Finding the pressure that gives MoC (P6_3/mmc) a chosen maximum zone-centre phonon frequency without LO shift

The question here is which pressure sets the maximum zone-centre phonon frequency without LO shift of MoC (P6_3/mmc) to 719 cm⁻¹, within 2 cm⁻¹, and we answer it with r2SCAN calculations in the unnamed code. Calculations are possible at 0, 4, 8 and 12 GPa and at no intermediate or further settings.

The search begins at 0 GPa, where the result is 699 cm⁻¹.

A first result below the target at the outermost setting leaves only one direction open. The search therefore turns to 8 GPa and finds 723 cm⁻¹.

The runs at 0 GPa and 8 GPa enclose the target. A run at 4 GPa, between them, yields 711 cm⁻¹.

Since 4 GPa and 8 GPa are adjacent settings whose results lie on either side of 719 cm⁻¹, and neither lies within the tolerance, the search stops here. It reports 8 GPa as the closest, with 723 cm⁻¹, and estimates from a straight line that the target corresponds to about 6.7 GPa.